I want to find the biaxial strain in the (001) plane at which TiMo3N2 (Imm2) has a mean nearest-neighbour distance of 2.047 Å, within 0.001 Å. For this, I run LDA calculations in SIESTA. The set of settings I can compute is fixed to -1, 0, +1 and +2 %, and no other setting can be checked.

My first calculation is at 0 %, with a result of 2.065 Å. This is too high. With only one run, I cannot tell which way to go, so I try -1 % next. It gives 2.070 Å. I reverse the direction and run at +2 %. It yields 2.047 Å. This is within the tolerance, so I stop here.